Search among crystals that contain gallium for a target band gap

Among 12 crystals that contain gallium, one with a band gap of 4.368 eV is sought. The tolerance is 0.100 eV. Candidates are calculated one after another with PBE0@PBE in GPAW. These calculations start from structures relaxed with r2SCAN. Each candidate appears below with its known mean atomic mass.

| candidate | mean atomic mass (u) |
|---|---|
| Ga6As5P (P3m1) | 68.7 |
| Al3GaP4 (Cc) | 34.3 |
| AgGaS2 (I-42d) | 60.4 |
| Al4GaSb5 (Imm2) | 78.6 |
| GaAl3As4 (Cc) | 56.3 |
| GaP (zinc blende) | 50.3 |
| Ga3SbAs2 (Cm) | 80.1 |
| Al3GaAsP3 (Cm) | 39.8 |
| GaAl3N4 (Cc) | 25.8 |
| Ga2AsP (R3m) | 61.3 |
| AlGa2SbAs2 (Imm2) | 73.0 |
| AlGaInP3 (Cm) | 50.7 |

Within crystals that contain gallium, the band gap is mostly smaller where the mean atomic mass is higher. This rule from earlier results directs the search.

The first candidate is GaAl3As4. Its band gap comes out as 2.706 eV. Too low a value calls for a lower mean atomic mass. The next candidate is GaAl3N4, at 25.8 u. The result is 5.181 eV. The last two results define a straight line. It reaches the target at a mean atomic mass of about 35.8 u. Al3GaP4 is nearest among those left, at 34.3 u, and it gives 2.917 eV. The mean atomic mass of the wanted crystal is expected between 25.8 u and 34.3 u. This follows from the results so far and the rule used in the search. No untried candidate falls between these values. The search closes after three runs. The nearest result is that of GaAl3N4, at 5.181 eV.